## Tuning the in-plane stress of TiSnS4 (P3m1) through the biaxial strain in the (0001) plane

For TiSnS4 (P3m1), where does the in-plane stress hit −3.8 GPa, to within 0.3 GPa, as we vary the biaxial strain in the (0001) plane? We find out with PBE+D3(BJ) in VASP. What we have to work with is a fixed set of settings, namely -2, -1, +1 and +2 %.

Our opening run at −1 % yields −1.7 GPa. What we have so far is too high. Physics helps here: more stretching needs more tensile stress. Following that, the next setting is −2 %, and it gives −3.6 GPa. That is within the tolerance of the target, so the search stops here.